# Setting the bulk modulus of SiO2 (rutile) by means of the biaxial strain in the (110) plane

This section determines the biaxial strain in the (110) plane at which SiO2 (rutile) has a bulk modulus of 232.97 GPa, to within 3.00 GPa, using PBEsol calculations in Quantum ESPRESSO 7.5. Only a fixed set of settings could be run, namely 0, +1, +2 and +3 %.

A first run at 0 % resulted in 292.51 GPa. At the extreme setting used first, the result came out too high. This left settings on one side only, and the following run, at +1 %, gave 271.94 GPa. A linear estimate from the last two results puts the target near +2.9 %. I used the closest available setting, +3 %, which gave 232.49 GPa. This is within the tolerance, so the search ended there after three runs.

I list the runs here in the order in which they were performed.

```
strain (%)	bulk modulus (GPa)
0	292.51
1	271.94
3	232.49
```